# Tuning the electronic permittivity of Si3Ge3N8 (Cc) by share of Ge replaced by Sn

Here we look for the share of Ge replaced by Sn at which the electronic permittivity of Si3Ge3N8 (Cc) equals 5.49, within 0.04, based on PBEsol calculations in the unnamed code. Runs are available only at the following settings: 0, 33.3, 66.7, 83.3 and 100 %.

Starting at 33.3 %, the calculation gives 4.90. Since the result lies below the target and one run says nothing about the trend, a second run is made at 66.7 %. It yields 5.12. That moved in the right direction, though not far enough. The next run, at 83.3 %, gives 5.26. The last step went the right way but not far enough, so the next run goes further, to 100 %. It gives 5.46. That is within the tolerance of the target, so the search ends after four runs in total.